## Which of the crystals that contain indium has the wanted maximum zone-centre phonon frequency without LO shift

Calculations with PET-MAD-S 1.6 in UPET, done one candidate at a time, were used to find which of 11 crystals that contain indium has a maximum zone-centre phonon frequency without LO shift of 370.32 cm⁻¹, within 20.00 cm⁻¹. The mean atomic mass of each candidate is already known:

```
candidate	mean atomic mass (u)
AlGa3In2Sb6 (Pmm2)	99.70
InAuSn2 (P4/mmm)	137.30
Y2ScInN4 (C2/m)	49.20
Al3In3Sb5N (P3m1)	87.35
GaIn5SbN5 (P3m1)	69.63
In2Ag9Au (Cmmm)	116.45
AlInSbAs (R3m)	84.62
Al5InP6 (Pmm2)	36.30
Y2InN3 (P-3m1)	55.78
AlIn2SbP2 (Imm2)	73.39
AlIn2SbP2 (I-4m2)	73.39
```

Previous results for crystals that contain indium say that a higher mean atomic mass mostly means a lower maximum zone-centre phonon frequency without LO shift, at least within this group. The search relies on that.

The first run, for Al5InP6, gives 459.07 cm⁻¹. Too high. Moving to a higher mean atomic mass, I ran Y2ScInN4 (mean atomic mass 49.20 u) and got 576.57 cm⁻¹. For Y2ScInN4 the value moved away from the target. The tendency with mean atomic mass does not hold here. Since the value is too high, a higher mean atomic mass is needed. AlInSbAs, with 84.62 u, gives 315.40 cm⁻¹. Below target, so the next candidate has a lower mean atomic mass: AlIn2SbP2 (Imm2) at 73.39 u. It gives 367.18 cm⁻¹. This crystal meets the target within the tolerance. Total: four runs.